### Identification of a crystal with a given band gap among crystals of space group Cm

Calculations with revTPSS in VASP 6.6.1 are used to find, among 12 crystals of space group Cm, one with a band gap of 0.81 eV within 0.10 eV. Each calculation treats a single candidate.

The mean nearest-neighbour distance of each candidate is known from earlier calculations and is listed in the following table.

| candidate | mean nearest-neighbour distance (Å) |
|---|---|
| Pb6Te2Se3S | 3.00 |
| Y2AlGa3N6 | 1.98 |
| Y2Sc3AlN6 | 2.18 |
| Al5InN6 | 1.91 |
| TaAl6Cu2Mo2 | 2.60 |
| SiGe4Sn5 | 2.55 |
| Ga3InAsP3 | 2.39 |
| Ga3InSbP3 | 2.41 |
| Ti8Si5Ge3 | 2.51 |
| ScGaIn2N4 | 2.05 |
| Ge4SnTe4Se | 2.80 |
| Al2Ga3BN6 | 1.80 |

Earlier results for crystals of space group Cm show that those with a larger mean nearest-neighbour distance mostly have a smaller band gap. This guides the choice of the next candidate.

The first candidate is Y2Sc3AlN6, whose band gap comes out as 0.28 eV.

This is too low, so a crystal with a smaller mean nearest-neighbour distance is taken next: Y2AlGa3N6, with a mean nearest-neighbour distance of 1.98 Å. It gives 1.62 eV.

The last two results, connected by a straight line, point to a mean nearest-neighbour distance of about 2.10 Å. The next candidate is therefore ScGaIn2N4, whose mean nearest-neighbour distance of 2.05 Å is closest. Its result is 0.79 eV.

With this result the search among the crystals is complete, after three runs.